Finding a crystal with a set surface energy among films that contain arsenic

The question in this part is which of 11 films that contain arsenic has a surface energy of 0.85 J/m², within 0.01 J/m², where the surface energy is calculated for one candidate at a time with SevenNet-0+D3(BJ) in SevenNet 0.13.0. From earlier calculations, the mean nearest-neighbour distance is available for every candidate, as shown in the following table.

| candidate | crystal structure | film | mean nearest-neighbour distance (Å) |
|---|---|---|---|
| Mg2As2O7(110) | C2/m | 5.1 Å | 1.77 |
| AlGa4As5(11-20) | R3m | 6.0 Å | 2.43 |
| GaIn2As3(010) | Cc | 19.0 Å | 2.52 |
| Ga2InAs3(010) | Imm2 | 6.1 Å | 2.47 |
| GaIn4Sb3As2(010) | Cm | 4.4 Å | 2.65 |
| GaInAsP(11-20) | P3m1 | 6.1 Å | 2.43 |
| Ca4SbAsO(100) | I4mm | 4.6 Å | 2.54 |
| Ga5As3P2(11-20) | R3m | 5.9 Å | 2.38 |
| AlAs(110) | zinc blende | 6.1 Å | 2.42 |
| Al2GaAsP2(010) | Imm2 | 5.9 Å | 2.35 |
| Al2AsP(11-20) | P3m1 | 7.8 Å | 2.37 |

Earlier results for films that contain arsenic show that those with a larger mean nearest-neighbour distance mostly have a lower surface energy, and this trend was used to guide the choice of candidates. The first candidate is Al2AsP(11-20), whose surface energy comes out as 0.89 J/m². The value is above the target, so the search moves to a candidate with a larger mean nearest-neighbour distance. This is AlGa4As5(11-20), whose mean nearest-neighbour distance is 2.43 Å, and it gives 0.81 J/m². Because the last result is too low, Ga5As3P2(11-20) was taken next, as its mean nearest-neighbour distance of 2.38 Å is smaller, and the calculation gives 0.87 J/m². This is too high, so the next candidate should have a larger mean nearest-neighbour distance: AlAs(110), with a mean nearest-neighbour distance of 2.42 Å, which gives 0.85 J/m². Since this result lies within the tolerance, this crystal is the one being looked for, and the search was complete after four runs.